To locate the biaxial strain in the (001) plane that brings the static permittivity of MgS (rock salt) to 14.23 (tolerance 0.06), we carried out a series of PBEsol calculations with Quantum ESPRESSO. Calculations are available only at the following settings: -2, -1, 0, +1 and +2 %.

An initial calculation at 0 % yields 14.76. This is too high, and since the direction of change is not yet known, a second run was made at +1 %. It gives 15.73. The straight line through the last two points meets the target at roughly −0.5 %. We therefore ran −1 %, the nearest available setting, and obtained 14.25. The target is thus met at −1 %, where the calculation gives 14.25.